8 crystals with the half-Heusler structure that contain antimony are candidates. Target elastic constant C11: 212.47 GPa, within 7.00 GPa. Each is calculated in turn with r2SCAN in VASP. Each candidate already has a calculated mean nearest-neighbour distance, listed below.

```
candidate  mean nearest-neighbour distance (Å)
VFeSb                                    2.492
ScPtSb                                   2.752
NbFeSb                                   2.565
TaFeSb                                   2.562
ScPdSb                                   2.749
ScNiSb                                   2.635
LuNiSb                                   2.699
YPtSb                                    2.851
```

Earlier results for crystals with the half-Heusler structure that contain antimony show that those with a larger mean nearest-neighbour distance mostly have a lower elastic constant C11. This guides the choice. Run 1 is TaFeSb, with elastic constant C11 at 358.69 GPa. To bring the result down, ScPtSb was tried, having a larger mean nearest-neighbour distance of 2.752 Å. It gives 191.27 GPa. Linear estimate from the last two results: mean nearest-neighbour distance about 2.728 Å. Closest remaining is ScPdSb, at 2.749 Å, giving 161.35 GPa. The result for ScPdSb goes the wrong way. Mean nearest-neighbour distance does not decide everything. Search goes on. To bring the value up, we move to LuNiSb, which has a smaller mean nearest-neighbour distance (2.699 Å). Its result is 210.94 GPa. This crystal meets the target of 212.47 GPa within tolerance. Search ends.